The task: find which of 16 films that contain oxygen reaches an electron affinity of 3.44 eV, within 0.10 eV, calculating one candidate at a time with LDA in GPAW 26.7.0. Relaxation of the structures was done separately, with PBEsol.

Earlier calculations supply the following values of band gap:

| candidate | crystal structure | film | band gap (eV) |
|---|---|---|---|
| Hf3Ti2O10(100) | – | 9 Å, Ti at the surface | 1.4 |
| ZnBeO2(110) | I-42d | 4.5 Å | 2.8 |
| HfSO(001) | P2_13 | 11.3 Å | 1.9 |
| ZnSiO3(100) | C2/m | 11.8 Å | 1.4 |
| ZrHfSO3(010) | – | 10 Å, S at the surface | 2.3 |
| NaHO(010) | P2_1/m | 8.4 Å | 2.7 |
| SiO2(100) | rutile | 10.5 Å | 4.6 |
| CdO(11-20) | wurtzite | 9.1 Å | 0.5 |
| AgBiO2(010) | C2/m | 3.5 Å | 1.9 |
| Zr3Se2O4(001) | – | 8 Å, Se at the surface | 0.7 |
| MgTaNbO6(101) | P-42_1m | 8.4 Å | 2.8 |
| Sc2Si2O7(110) | C2/m | 10.1 Å | 4.1 |
| HfO2(001) | rutile | 9.6 Å | 3.9 |
| Ta2O5(001) | C2/c | 13.4 Å | 2.6 |
| GaInO3(100) | C2/m | 19.1 Å | 1.7 |
| GaHO2(010) | Pnma | 6.0 Å | 2.9 |

Earlier results for films that contain oxygen show that those with a larger band gap mostly have lower values of electron affinity. This guides the choice. For ZnSiO3(100), the first candidate, the electron affinity is 5.36 eV. This is more than the target, which points toward a larger band gap. GaHO2(010), with 2.9 eV, gives 4.84 eV. This is above the target. A candidate with a larger band gap should help, and Sc2Si2O7(110) has one, at 4.1 eV. Its result is 3.39 eV. This crystal is the one looked for, found after three runs.